Goal: an ionisation energy of 5.3 eV, within 0.1 eV, among 12 films that contain antimony. Candidates are calculated singly with PBE in Quantum ESPRESSO 7.5. Earlier calculations give the mean nearest-neighbour distance of each candidate:

| candidate | crystal structure | film | mean nearest-neighbour distance (Å) |
|---|---|---|---|
| PdSbTe(001) | P2_13 | 6.6 Å | 2.6769 |
| In3SbAsP(100) | – | 9 Å, As at the surface | 2.6501 |
| Al2InSbP2(010) | – | 12 Å, Sb at the surface | 2.4290 |
| Bi2Sb2Te3Se3(010) | Cm | 6.3 Å | 2.7425 |
| Co2SbAsS2(001) | P2_1 | 17.2 Å | 2.3005 |
| In2BiSb(11-20) | R3m | 9.5 Å | 2.8912 |
| Ga3SbAsP(11-20) | P3m1 | 6.2 Å | 2.4613 |
| CdSb(001) | Pbca | 4.4 Å | 2.7751 |
| SrSb2O6(11-20) | P-31m | 10.7 Å | 2.0349 |
| AlGaSbAs(11-20) | P3m1 | 6.3 Å | 2.5411 |
| InSb(110) | zinc blende | 4.7 Å | 2.8255 |
| Al2SbP(11-20) | R3m | 8.3 Å | 2.4396 |

Earlier results hold a useful trend for films that contain antimony. Their ionisation energies mostly fall as their mean nearest-neighbour distances rise, so a larger mean nearest-neighbour distance points to a lower ionisation energy, and this guides the choice.

The calculation for Al2InSbP2(010), the first candidate, gives 4.4 eV.

Below the target: the next choice is SrSb2O6(11-20), with a smaller mean nearest-neighbour distance of 2.0349 Å, giving 7.1 eV.

Linear estimate for the mean nearest-neighbour distance: about 2.2976 Å. The nearest remaining candidate, Co2SbAsS2(001) at 2.3005 Å, gives 4.8 eV.

Outcome of the search: no crystal found. The guiding rule, applied to the data collected, narrows the mean nearest-neighbour distance of the wanted crystal to the range from 2.0349 Å to 2.3005 Å. No candidate left untried has a mean nearest-neighbour distance inside it. Closest so far: Co2SbAsS2(001), at 4.8 eV.